Using PBE in VASP, we looked for the pressure at which the lattice parameter a of ReWO6 (P4/mmm) equals 3.800 Å to within 0.002 Å. The calculations can only be carried out at 0, 2.5, 5, 7.5 and 10 GPa, so the answer has to come from among these settings.

Starting from 7.5 GPa, the result is 3.776 Å. Our current value is too low. Physics points the way here: pressure usually shortens the lattice parameters. Following that, we moved to 2.5 GPa and obtained 3.800 Å. That is close enough to the target of 3.800 Å, and no further runs are needed.